Which of 8 films that contain germanium has a work function of 3.5 eV, within 0.1 eV? To answer this, candidates are calculated one after another with r2SCAN in the unnamed code.

For each candidate, the mean nearest-neighbour distance was already available from earlier calculations:

| candidate | crystal structure | film | mean nearest-neighbour distance (Å) |
|---|---|---|---|
| BaPdSiGe2(100) | I4mm | 4.5 Å | 2.65 |
| YPt2Ge2(110) | P4/nmm | 6.3 Å | 2.58 |
| CoNiSiGe(010) | Pmn2_1 | 15.8 Å | 2.29 |
| Ni8Si2GeSn(010) | – | 10 Å, Sn at the surface | 2.32 |
| TiNiGe2(100) | Pmn2_1 | 7.7 Å | 2.45 |
| ZrTiSi2Ge2(110) | F222 | 4.4 Å | 2.55 |
| HfPtGe2(100) | Pmn2_1 | 7.6 Å | 2.59 |
| Ti3CoPd2Ge3(010) | Amm2 | 11.5 Å | 2.49 |

For films that contain germanium, earlier results show that a larger mean nearest-neighbour distance mostly goes with a smaller work function, and the choice of candidates followed this trend. We start with ZrTiSi2Ge2(110), which gives a work function of 4.3 eV. This is too high, so a crystal with a larger mean nearest-neighbour distance is next: BaPdSiGe2(100), whose mean nearest-neighbour distance is 2.65 Å. It gives 3.5 eV. This crystal is therefore the one the search was looking for.